### Picking a crystal by longitudinal speed of sound among crystals of space group Pm-3m

In this exercise, the longitudinal speed of sound of 10 crystals of space group Pm-3m is calculated one at a time with PET-OMat-S in UPET until one comes within 0.10 km/s of 3.24 km/s.

The following table gives the mean atomic mass, which is known in advance for all candidates:

```
candidate    mean atomic mass (u)
La3LuS4                     89.99
Hf3SiN4                     77.45
Ti8Mn4BeOs3                 73.90
La3CoBr3                   102.20
CaB6                        14.99
Sr4TeSe3                    89.37
Mg8Si3Ge                    29.28
Fe4N                        47.48
K3SeF                       43.05
Pb4Se3S                    137.22
```

Among crystals of space group Pm-3m, earlier results show that a higher mean atomic mass mostly goes with a lower longitudinal speed of sound. We use this to choose the next candidate.

1. The search begins with K3SeF, whose longitudinal speed of sound is 3.98 km/s.
2. The result is too high, so the search moves to a higher mean atomic mass. For Fe4N, with 47.48 u, the value is 4.84 km/s.
3. For Fe4N, the value moved the wrong way. The mean atomic mass alone does not decide the outcome, so we keep going. With the value above the target, Hf3SiN4 is chosen for its higher mean atomic mass of 77.45 u. It yields 5.55 km/s.
4. The result for Hf3SiN4 moved away from the target, against the rule of thumb, so mean atomic mass is not all that counts. The search goes on. Since the result is too high, we pick a crystal with a higher mean atomic mass, namely La3CoBr3 (102.20 u), and get 3.76 km/s.
5. Too high. A higher mean atomic mass is needed, so Pb4Se3S (137.22 u) is next, giving 3.17 km/s.

Since the result lies within the tolerance, the search is over and this crystal is the one sought.